Controlling the lattice parameter c of AlCdBiTe (R3m) with the share of Al replaced by Ga: a worked exercise

We want the share of Al replaced by Ga at which AlCdBiTe (R3m) has a lattice parameter c of 7.9723 Å. A deviation of up to 0.0020 Å is acceptable. The calculations use HSE06 in the unnamed plane-wave code. Runs are possible only at the settings 0, 33.3, 66.7 and 100 %.

Step 1: run at 0 %. The value is 7.9423 Å. A first result below the target at the outermost setting leaves only one direction open. The search therefore turns to 66.7 % and finds 7.9666 Å. That step was in the right direction, but too short. The next run is at 100 %. It yields 7.9735 Å. The tolerance is met. The search took three runs. The exact target of 7.9723 Å would correspond, by interpolation, to about 94.2 %.